The target is a density of 4.10 g/cm³ for Y3AlCdS7 (P6_3), with a tolerance of 0.01 g/cm³. The setting to be varied is the biaxial strain in the (0001) plane. All runs use PET-MAD-S 1.6 in UPET. Calculations are available only at the following settings: -0.75, 0, +0.75 and +1.5 %.

The first run, at +0.75 %, gives 4.06 g/cm³.
The current value is too low. We recall that stretching a crystal usually lowers its density. This points to −0.75 % as the next setting, and the calculation gives 4.13 g/cm³.
On a linear estimate, the target lies at about −0.11 %. The nearest setting we can use is 0 %. There the value is 4.10 g/cm³.
The target of 4.10 g/cm³ is thus met. The search required three runs.